Screening crystals of four elements by net spin moment per atom

We looked for a crystal among 11 crystals of four elements whose net spin moment per atom is 0.207 μB, within 0.030 μB, calculating one candidate at a time using r2SCAN in the unnamed code. Earlier calculations give the following values of density of states near the Fermi level for the candidates.

```
candidate	DOS within 0.2 eV of the Fermi level (states/eV per atom)
SrHfTi2O6 (R32)	0.3
SrEuCuO4 (I4mm)	0.9
Ba2TaRuO6 (Fm-3m)	0.3
MnCoOsSi (F-43m)	0.5
Ni2Ru2SiGe (P4mm)	0.5
TiCrCN (R3m)	0.4
CrWAsO (P4/nmm)	0.3
TaCrMoC3 (P3m1)	0.4
MnTlCuN2 (P-4m2)	0.3
KCa2OsO6 (Fm-3m)	0.4
Ba2FePbO6 (Fm-3m)	0.1
```

Earlier results for crystals of four elements show that those with a higher density of states near the Fermi level mostly have a larger net spin moment per atom. This guides the choice of the next candidate.

First in line is Ni2Ru2SiGe. Its net spin moment per atom is 0.539 μB. The result lies above the target. We therefore moved to a lower density of states near the Fermi level and tried SrHfTi2O6 (0.3 states/eV per atom), which gives 0.193 μB. That matches the target of 0.207 μB, and the search ends with this crystal.